**Searching crystals that contain magnesium for a target formation energy**

Which of 8 crystals that contain magnesium has a formation energy of -1.30 eV/atom, within 0.05 eV/atom? To find out, I calculated the formation energy with PBE in SIESTA for one candidate after another.

Earlier calculations give the volume per atom for all candidates. I list them below.

```
candidate     structure  volume per atom (Å³)
Mg3ScAg4          Im-3m                 19.25
MgZnSiO4           Imma                  9.90
MgZn2CuO4         P-42m                 12.33
LiMgSn         P6_3/mmc                 22.55
Mg3ZnS4           Pm-3m                 17.82
MgHgTeSe           Pmm2                 31.50
Mg2Pt      antifluorite                 20.81
LiMg7             Im-3m                 22.16
```

Earlier results show that, among crystals that contain magnesium, a larger volume per atom mostly goes with a higher formation energy. This guided which candidate I tried next.

The search began with LiMgSn, which gave a formation energy of -0.24 eV/atom.

The result was above the target, so the next run was MgZn2CuO4, with its smaller volume per atom of 12.33 Å³. It gave -1.42 eV/atom.

Since the result was too low, the next candidate needed a larger volume per atom. I chose Mg3ZnS4, with 17.82 Å³, and got -1.28 eV/atom.

With this result within the tolerance, the search is over after three runs, and this is the crystal I was after.